**Biaxial strain in the (0001) plane and the density of SiSn (P3m1)**

The task is to find the biaxial strain in the (0001) plane at which the density of SiSn (P3m1) reaches 4.364 g/cm³, within 0.010 g/cm³. MACE-MPA-0 calculations in MACE provide the answer. The available runs cover -1.5, 0, +1.5 and +3 % and no settings in between.

The first run, at 0 %, gives 4.442 g/cm³. The current result is too high, and stretching a crystal usually lowers its density. The search therefore tries +3 % next and obtains 4.290 g/cm³. A linear estimate from the last two results points to roughly +1.5 %, so the next run goes to +1.5 %, the closest available setting, and returns 4.365 g/cm³. This is close enough to 4.364 g/cm³ to meet the tolerance, so no further runs follow.

The table below lists every run described above, in the order we made them.

```
strain (%)	density (g/cm³)
0	4.442
3	4.290
1.5	4.365
```